We search for the biaxial strain in the (0001) plane that brings the volume per atom of SiC (R3m) to 10.28 Å³. The tolerance is 0.03 Å³. All runs use MACE-MPA-0 in MACE. Runs are possible only at -1.5, -0.75, 0, +0.75 and +1.5 %.

At +0.75 %, the first run yields 10.70 Å³. The current value is too high. The next setting follows from physics, because stretching a crystal usually gives it more volume. We choose −0.75 %. It yields 10.42 Å³. A straight line through the two latest points suggests −1.50 %. Running at −1.5 %, as close as the settings allow, gives 10.28 Å³. The result lies within the tolerance. No further runs are needed.